At which pressure does the band gap of NaMgF3 (cubic perovskite) reach 7.24 eV, within 0.07 eV? Calculations with r2SCAN in the unnamed code answer this. We can run the calculation at -2, -1, 0, 3, 7, 15, 30, 50, 75 and 100 GPa only.

Start at 15 GPa. The result is 7.81 eV. This is above the target. With only one run, the direction is unclear. So we also run at 50 GPa. The result is 8.89 eV. The last two runs give a straight line. It reaches the target at about -3.5 GPa. We run at -2 GPa, the nearest setting, and get 6.93 eV.

Draw a straight line through the last two results. It meets the target near 6.2 GPa. So the next run is at 7 GPa, which gives 7.45 eV. From the last two runs, a straight line puts the target at about 3.4 GPa. The nearest setting is 3 GPa. There we get 7.24 eV. The result is close enough to 7.24 eV. The search ends after five runs.

The table gives every run from above, in the order of calculation.

| pressure (GPa) | band gap (eV) |
|---|---|
| 15 | 7.81 |
| 50 | 8.89 |
| -2 | 6.93 |
| 7 | 7.45 |
| 3 | 7.24 |